**Which biaxial strain in the (0001) plane gives Sn2Sb2Te5 (R3m) the density we want**

At what biaxial strain in the (0001) plane does the density of Sn2Sb2Te5 (R3m) come to 6.147 g/cm³ (within 0.009 g/cm³)? To find out, we ran rev-vdW-DF2 calculations in VASP. Only a fixed set of settings is available for runs, namely -1, 0, +1 and +2 %.

The first result, at 0 %, is 6.202 g/cm³.

Given that stretching a crystal usually lowers its density, and with the last value too high, the search moves on to +2 %. That run gives 6.087 g/cm³.

A straight line through the last two runs reaches the target at about +1.0 %. The nearest available setting is +1 %, which gives 6.144 g/cm³.

This falls inside the tolerance, so the search is finished.